Search over share of Ge replaced by Si for a target volume per atom in BaAlGe (P-6m2)

We search for the share of Ge replaced by Si at which the volume per atom of BaAlGe (P-6m2) reaches 28.20 Å³ within 0.03 Å³, using r2SCAN calculations in VASP. The available settings are limited to 0, 33.3, 66.7 and 100 %.

At 100 %, the first calculation yields 27.82 Å³. Because the first run already sits at the end of the available range and its result is too low, the search continues on the one remaining side with 33.3 %, which yields 28.20 Å³. The result meets the target of 28.20 Å³ within the tolerance, so the search stops after two runs.